At what pressure does the volume per atom of CeNiSn (P6_3/mmc) come to 21.60 Å³, within 0.02 Å³? To answer this, we carried out r2SCAN calculations with VASP 6.6.1. Runs could be performed only at 0, 0.5, 1 and 1.5 GPa.

At 0.5 GPa, the first calculation yields 21.86 Å³. Our value is too high. We know that pressure lowers the volume per atom, so the next setting to try is 1.5 GPa, and it yields 21.60 Å³. With 21.60 Å³ at 1.5 GPa, the target is met, after two runs.